The aim is to identify, among 14 crystals that contain bismuth, one whose Young's modulus equals 55.4 GPa within 5.0 GPa. Each candidate is calculated separately in the unnamed code using PBEsol. The formation energy of each candidate is known from earlier calculations and is listed below.

```
candidate         structure  formation energy (eV/atom)
K3Bi                  Fm-3m                      -0.368
MgBiSbO6             P4_2nm                      -1.557
InAu3BiSb            P2_1/m                      -0.066
LaNiBi         half-Heusler                      -0.704
Al2In2BiAs3            Amm2                      -0.165
Th2BiN2              I4/mmm                      -1.566
Cs2BiSbTe4             C2/m                      -0.567
Ba2SrCaLi4Bi4          C2/m                      -0.869
YBiO4                  C2/c                      -2.089
Li3BiSe3                R3c                      -0.881
KBiO2                  R-3m                      -1.333
FeBi2                I4/mcm                       0.277
LaBiO4                 C2/c                      -2.035
Ga4CdBi4S               R3m                      -0.060
```

In earlier results for crystals that contain bismuth, those with a higher formation energy have, for the most part, a lower Young's modulus. The selection of candidates takes this into account.

The first candidate is Cs2BiSbTe4, whose Young's modulus comes out as 38.4 GPa.

Too low. The search turns to Ba2SrCaLi4Bi4, whose formation energy of -0.869 eV/atom is lower, and finds 58.9 GPa.

This crystal therefore meets the target of 55.4 GPa within the tolerance and is the one sought.